This work finds, by r2SCAN calculations with VASP, the strain along [0001] under uniaxial stress for which the mean nearest-neighbour distance of Ti2AlC (P6_3/mmc) equals 2.2885 Å to within 0.0010 Å. Runs are available at -2, -1, 0, +1 and +2 % and at no intermediate values.

At 0 %, the initial calculation yields 2.3003 Å. At this stage the result is too high. It is known that stretching a crystal usually moves its atoms apart. The search therefore moves to −1 %, which yields 2.2946 Å. A straight line through the last two runs reaches the target near −2.1 %. The nearest available setting, −2 %, gives 2.2891 Å. This lies within the tolerance of the target, so the search ends after three runs.